# A search among sheets that contain oxygen for a chosen electron affinity

The task here is to find, among 9 sheets that contain oxygen, a crystal whose electron affinity is 3.36 eV within 0.20 eV. Each candidate is calculated in turn with vdW-DF-C09 in SIESTA. As a starting point, earlier calculations supply the band gap of each candidate, summarised below.

| candidate | form | band gap (eV) |
|---|---|---|
| CrClO | single layer | 0.61 |
| IO3 | single layer | 1.27 |
| BrO3 | single layer | 0.81 |
| MgPb3O4 | 2 layers | 2.42 |
| MoSnO5 | single layer | 2.25 |
| YIO | 2 layers | 3.40 |
| Na2SnH6O6 | 2 layers | 3.58 |
| MoO3 | single layer | 1.42 |
| PtO2 | 3 layers | 1.37 |

To guide the choice, we rely on earlier results for sheets that contain oxygen: in these, a larger band gap is mostly found together with a smaller electron affinity.

The search opens with BrO3, which gives 7.33 eV. We are above the target, so a crystal with a larger band gap comes next. For MgPb3O4, with 2.42 eV, the value is 1.90 eV. Drawing a straight line through the last two results, we expect the target near a band gap of 1.99 eV. The closest remaining candidate is MoSnO5 (2.25 eV), which yields 5.83 eV. At this point the search has come up empty. Read through the rule that steered the search, the results so far suggest that the crystal we want should have a band gap between 2.25 eV and 2.42 eV. None of the candidates we have not yet tried has a value in that window. Of all the crystals computed, MgPb3O4 came closest, at 1.90 eV.